The aim is to find the pressure at which GePb3C2 (P3m1) has a lattice parameter a of 3.637 Å, to within 0.003 Å. The runs use PBEsol in Quantum ESPRESSO. We can only run the calculations at 0, 1, 2 and 3 GPa.

First setting: 2 GPa. Result: 3.654 Å.

The current value is too high. From physics, pressure usually shortens the lattice parameters. That points us to 3 GPa, and the run gives 3.636 Å. This is within the tolerance, so the search ends here.